### Minimum direct gap of MgI2 (CdI2 type) as a function of biaxial strain in the (0001) plane

At which biaxial strain in the (0001) plane does the minimum direct gap of MgI2 (CdI2 type) come to 4.57 eV, within 0.01 eV? The question is addressed by calculations with r2SCAN+rVV10, carried out in VASP 6.6.1. Calculations are available only at -1.6, -0.8, 0, +0.8 and +1.6 %, so the question can be answered only for these settings.

For the first run, at +1.6 %, the value obtained is 4.18 eV.

Because the opening run at the extreme end of the range already produced a value below the target, the search could move in one direction only. At +0.8 % the result was 4.31 eV.

The last two runs, joined by a straight line, point to roughly -0.80 %. Since -0.8 % is the nearest setting available, it is calculated next and gives 4.54 eV.

Since the last step did not go far enough, the setting is moved further in the same direction, to -1.6 %, where the result is 4.57 eV.

In total four runs were needed, as this result falls within the tolerance.